**Selecting from crystals of space group P4/nmm by maximum zone-centre phonon frequency without LO shift**

The target is a maximum zone-centre phonon frequency without LO shift of 372.3 cm⁻¹, with a tolerance of 20.0 cm⁻¹, among 13 crystals of space group P4/nmm. Each candidate is calculated in turn with SevenNet-l3i5 in SevenNet. For each candidate, the mean nearest-neighbour distance is already known from earlier calculations:

```
candidate  mean nearest-neighbour distance (Å)
TiAu                                     2.738
HgHF                                     2.228
ZrAgSiAs                                 2.742
ThNi2P2                                  2.459
Lu2BiN                                   2.454
KLiTe                                    3.100
LiAl2Cu2                                 2.502
SnClF                                    2.688
ZrNbC2                                   2.256
NaAlPb                                   3.058
ThCo2Sn2                                 2.660
MgAlSi                                   2.666
SrSbP                                    2.675
```

Earlier results for crystals of space group P4/nmm show that those with a larger mean nearest-neighbour distance mostly have a lower maximum zone-centre phonon frequency without LO shift. This guides the choice of candidates.

A first calculation for ThCo2Sn2 yields a maximum zone-centre phonon frequency without LO shift of 255.9 cm⁻¹.

Since the value is below the target, a candidate with a smaller mean nearest-neighbour distance is chosen: Lu2BiN, at 2.454 Å. Its result is 487.1 cm⁻¹.

By a linear estimate from the last two results, the target corresponds to a mean nearest-neighbour distance of about 2.556 Å. Among those left, LiAl2Cu2 is nearest with 2.502 Å. It gives 367.1 cm⁻¹.

Here the search is complete. This is the crystal that matches 372.3 cm⁻¹.